Using r2SCAN as run in the unnamed plane-wave code, calculations are performed for ScGeSbSe4 (I-4m2) at several values of the strain along [001] under uniaxial stress until its volume per atom lies within 0.1 Å³ of 24.6 Å³. For this question, the available settings are -2.4, -1.2, 0, +1.2 and +2.4 %. Runs at any setting in between cannot be made.

As a starting point, a run at 0 % yields 24.9 Å³.

Stretching a crystal usually gives it more volume, as is known from physics. With the current value too high, this fixes the side on which the next setting lies, and -2.4 % was therefore run. Its result was 24.4 Å³.

Drawing a straight line through the last two runs places the target near -1.4 %. The closest setting that can be used is -1.2 %, and there the result is 24.6 Å³.

This result lies close enough to the target, so no further runs are needed.